We screened 9 crystals of four elements for a basal-plane lattice thermal conductivity at 300 K of 34.0 W/(m K), within 1.0 W/(m K), by calculating one candidate at a time with PET-OMAD-S in UPET. The previously known mean atomic mass of the candidates is tabulated below.

| candidate | mean atomic mass (u) |
|---|---|
| InCd2AgSe4 (I-42m) | 95.42 |
| MgGa2GeN4 (I-4) | 36.55 |
| AlInSbAs (R3m) | 84.62 |
| Al2Ga4Sb3P3 (P3m1) | 65.92 |
| Al2InSbAs2 (I-4m2) | 73.40 |
| Al3InAs2P2 (P-4m2) | 50.94 |
| Ga2In4Sb3As3 (P3m1) | 99.06 |
| Al4SbAsP2 (I-42m) | 45.82 |
| YSc2In2N5 (R-3m) | 47.85 |

Earlier results for crystals of four elements showed that those with a higher mean atomic mass mostly had a lower basal-plane lattice thermal conductivity at 300 K. This trend guided the choice of candidates. First, 72.6 W/(m K) was obtained for MgGa2GeN4. To lower the result, we selected AlInSbAs, whose mean atomic mass of 84.62 u was higher, and obtained 15.6 W/(m K). Drawing a straight line through the last two results gave an estimated mean atomic mass of about 69.10 u. The closest remaining candidate was Al2Ga4Sb3P3, with 65.92 u, which gave 14.0 W/(m K). The result for Al2Ga4Sb3P3 moved away from the target, contrary to the rule of thumb, so the mean atomic mass did not determine the outcome alone. The search continued. Since the value fell short of the target, the next candidate was chosen with a lower mean atomic mass. The calculation for Al4SbAsP2 (45.82 u) yielded 33.4 W/(m K). This crystal was therefore identified as the one sought, and the search ended after four runs.